### A worked example: screening crystals of three elements by Debye temperature

Among 13 crystals of three elements, we look for one whose Debye temperature comes to 160.71 K, allowing 10.00 K either way. We calculate the Debye temperature with PET-OMAD-S in UPET, one crystal at a time. Before we begin, it helps to look at the mean nearest-neighbour distance of each candidate. The values come from earlier calculations and are shown below.

\begin{tabular}{lrr}
\hline
candidate & structure & mean nearest-neighbour distance (Å) \\
\hline
Zn3Cu7Au2 & P321 & 2.58 \\
TlAgSe2 & I-42d & 2.62 \\
LuTaO4 & C2/c & 1.96 \\
HfNb2Si3 & Cmmm & 2.60 \\
Mg3ZnO4 & Cm & 1.97 \\
LaPd2Pb & P4/mmm & 3.05 \\
Si3GeSn3 & Cm & 2.47 \\
CrW2O9 & Cmmm & 1.85 \\
CdCO3 & R-3c & 1.49 \\
Be5CdSe6 & P3m1 & 2.25 \\
LaNbO4 & C2/c & 1.98 \\
Nb6GaSb & P-4m2 & 2.64 \\
Ga2HgTe4 & I-42m & 2.68 \\
\hline
\end{tabular}

Among crystals of three elements, a larger mean nearest-neighbour distance mostly goes together with a lower Debye temperature, as earlier results show. This gives us a useful hint for choosing the next candidate.

The first candidate is LuTaO4. Its Debye temperature comes out as 371.86 K. To bring the value down, a crystal with a larger mean nearest-neighbour distance is needed. TlAgSe2, with a mean nearest-neighbour distance of 2.62 Å, gives 157.35 K. Because this result is within the tolerance, this crystal is the one we were looking for.